For MoSi2 (I4/mmm) I look for the pressure at which the change in volume per atom comes to −2.6 %, within 0.1 %, using LDA calculations in ABINIT 10.8.3. For this question I work with the settings 1.5, 3, 4.5 and 6 GPa only, because those are the ones at which a run can be done.

My first calculation is at 4.5 GPa. It gives −1.9 %.

That is too high, and a single run does not tell me which way to go, so I try 3 GPa next. This gives −1.3 %.

A linear estimate based on the last two runs points to about 6.3 GPa. At 6 GPa, the nearest available setting, the result is −2.5 %.

This is near enough to −2.6 %, and the search is finished.